Screening crystals of space group R3m that contain selenium by minimum direct gap

This entry follows a search among 10 crystals of space group R3m that contain selenium for a minimum direct gap of 1.2 eV, to within 0.1 eV. Each candidate was calculated in turn with r2SCAN+D3(BJ)-ATM in the unnamed code. The volume per atom of each candidate is known from earlier calculations and listed below.

```json
[
  {"candidate": "Zn5Te4Se", "volume per atom (Å³)": 27.02},
  {"candidate": "MoTeSe", "volume per atom (Å³)": 23.09},
  {"candidate": "GaSe", "volume per atom (Å³)": 24.73},
  {"candidate": "Zn5Se2S3", "volume per atom (Å³)": 20.58},
  {"candidate": "Cd5Te4Se", "volume per atom (Å³)": 33.44},
  {"candidate": "WSe2", "volume per atom (Å³)": 20.87},
  {"candidate": "Ga2TeSe", "volume per atom (Å³)": 27.69},
  {"candidate": "GaInSe2", "volume per atom (Å³)": 27.09},
  {"candidate": "InSe", "volume per atom (Å³)": 29.75},
  {"candidate": "ZnCdSe2", "volume per atom (Å³)": 25.37}
]
```

Within crystals of space group R3m that contain selenium, the volume per atom and the minimum direct gap have mostly moved in opposite directions in earlier results: a larger volume per atom, a smaller minimum direct gap. That helps decide where to look. The first candidate is Cd5Te4Se, whose minimum direct gap comes out at 0.9 eV. The value falls short, which points to a crystal with a smaller volume per atom. Next is InSe (29.75 Å³), giving 0.8 eV. Contrary to the rule of thumb, InSe took the value further from the target. The volume per atom is evidently not the only factor, so the search carries on. Since the value is too low, the next candidate should have a smaller volume per atom. That is Zn5Te4Se, at 27.02 Å³, and it yields 1.2 eV. The search is finished: this is the crystal that was sought, found after three runs.